Searching among films with (001) faces for a given ionisation energy

Here we search 10 films with (001) faces for an ionisation energy of 7.253 eV, allowing 0.200 eV either way. Every calculation is a PBEsol run in Quantum ESPRESSO, made for one candidate before moving on. For each candidate the band gap has been calculated before, and the values are listed in the table.

| candidate | crystal structure | film | band gap (eV) |
|---|---|---|---|
| ScGaO3(001) | Pnma | 10.0 Å | 2.91 |
| Sr10N5Cl2F3(001) | – | 13 Å, Cl at the surface | 1.20 |
| HfO2(001) | Pbca | 15.1 Å | 3.31 |
| ZrGeO4(001) | I4_1/a | 13.2 Å | 3.91 |
| Cs2NaAgCl4(001) | – | 11 Å, Na at the surface | 3.19 |
| Hf3W2O10(001) | – | 8 Å, W at the surface | 0.18 |
| LaGaO3(001) | Pnma | 8.3 Å | 2.68 |
| Hf3SnO8(001) | Immm | 10.2 Å | 1.90 |
| SrCaSi(001) | Pnma | 13.5 Å | 0.30 |
| Cs2RbBr3(001) | – | 10 Å, Cs at the surface | 4.26 |

Previous results for films with (001) faces suggest that a larger band gap generally accompanies a higher ionisation energy. The choice of candidate is guided by this.

We begin with Hf3W2O10(001), and its ionisation energy is found to be 3.765 eV. The target has not been reached, and so the next choice is ScGaO3(001), with a larger band gap (2.91 eV). This gives 6.452 eV. The straight line through the last pair of results reaches the target at a band gap of about 3.72 eV. We therefore take ZrGeO4(001), whose band gap is 3.91 eV, and find 7.559 eV. A linear estimate from the last two results points to a band gap of roughly 3.63 eV. Among those not yet tried, HfO2(001) lies nearest with 3.31 eV, and we obtain 7.238 eV. So this is the crystal we were seeking, and no further candidates need be examined.